Goal: a transverse speed of sound of 2.71 km/s, with a tolerance of 0.04 km/s. Candidates: 9 crystals that contain tungsten. Method: PET-OMat-S in UPET, one crystal per run.

Earlier calculations give the mean nearest-neighbour distance of each candidate:

| candidate | structure | mean nearest-neighbour distance (Å) |
|---|---|---|
| CrW3 | Fm-3m | 2.70 |
| Co2RhW | P4/mmm | 2.60 |
| HfWSi2Ge2 | C2 | 2.61 |
| WMoGe | R3m | 2.68 |
| Hf2TaNbWC5 | Cm | 2.23 |
| RuWO4 | P-42_1m | 1.98 |
| ZrV2W3Si3 | Amm2 | 2.53 |
| VW2CN2 | P3m1 | 2.15 |
| HfWO4 | P4/mmm | 2.19 |

The choice rests on earlier results for crystals that contain tungsten. There, the transverse speed of sound is mostly lower where the mean nearest-neighbour distance is larger.

RuWO4 comes first, with a transverse speed of sound of 3.45 km/s. The last result is above the target, so the search moves to a larger mean nearest-neighbour distance. Hf2TaNbWC5, with 2.23 Å, gives 3.73 km/s. The rule of thumb fails for Hf2TaNbWC5, whose result drifted from the target. More than mean nearest-neighbour distance is at work. To bring the value down, the next candidate has a larger mean nearest-neighbour distance: CrW3 (2.70 Å). It returns 2.73 km/s. With this result, the crystal sought is identified.